## Screening of crystals that contain molybdenum for a specified density of states near the Fermi level

The task is to find which of 11 crystals that contain molybdenum has a density of states near the Fermi level of 0.86 states/eV per atom, to within 0.03 states/eV per atom. The density of states near the Fermi level is calculated for one candidate at a time with PBEsol in CP2K. All structures were first relaxed at the r2SCAN level. The mean atomic mass of each candidate is already known and is listed below.

| candidate | structure | mean atomic mass (u) |
|---|---|---|
| Pd4Mo | R-3m | 104.3 |
| WMoSi2Ge2 | Amm2 | 80.2 |
| TaRh6Mo | P-6m2 | 111.8 |
| NbWMoC3 | P3m1 | 68.1 |
| ZrTiIrMo | F-43m | 106.8 |
| TaCo3Ru3Mo | P-4m2 | 94.6 |
| Nb3MoO6 | R3 | 47.1 |
| VMo2 | I4/mmm | 80.9 |
| TiMo2SiC4 | P3m1 | 39.5 |
| MoB | I4_1/amd | 53.4 |
| NbPt2Mo | Pm | 144.8 |

For crystals that contain molybdenum, previous results indicate that the density of states near the Fermi level is mostly higher where the mean atomic mass is higher. The choice of the next candidate follows this trend.

Starting with NbWMoC3, the density of states near the Fermi level comes out at 0.42 states/eV per atom.

The value falls short of the target. We therefore moved to TaRh6Mo, whose mean atomic mass is higher at 111.8 u, and obtained 0.69 states/eV per atom.

The straight line through the two latest results meets the target at a mean atomic mass of about 139.3 u. Among the remaining crystals NbPt2Mo, with 144.8 u, is closest, and its result is 0.87 states/eV per atom.

This crystal fits the target, and the search stops here.